The question addressed is which of 10 crystals that contain calcium has a minimum direct gap of 3.655 eV, within 0.060 eV. The minimum direct gap is calculated one candidate at a time with PBE+U in SIESTA.

For all candidates, the mean atomic mass is known in advance. The values are given in the following table.

```
candidate,structure,mean atomic mass (u)
CaTiO3,cubic perovskite,27.2
CsCaF3,cubic perovskite,46.0
Cs2CaV4O12,P4/mmm,36.9
Ba2CaTi3O9,Cmm2,40.2
CaTiO3,Amm2,27.2
SrCaTi2O6,P4/mmm,31.9
SrCaTi2O6,Imm2,31.9
SrCaZr2O6,Imm2,40.6
SrCaZr2O6,P4/mmm,40.6
SrCaHf2O6,Imm2,58.1
```

Among crystals that contain calcium, a higher mean atomic mass has mostly been found together with a larger minimum direct gap in earlier results. The choice of the next candidate is guided by this.

A first calculation was made for SrCaTi2O6 (P4/mmm), giving 2.524 eV. Since the result was too low, SrCaZr2O6 (Imm2) was chosen next for its higher mean atomic mass of 40.6 u. A value of 3.662 eV was obtained. This is the crystal that was looked for, and no further candidates are examined. In total, two runs were required.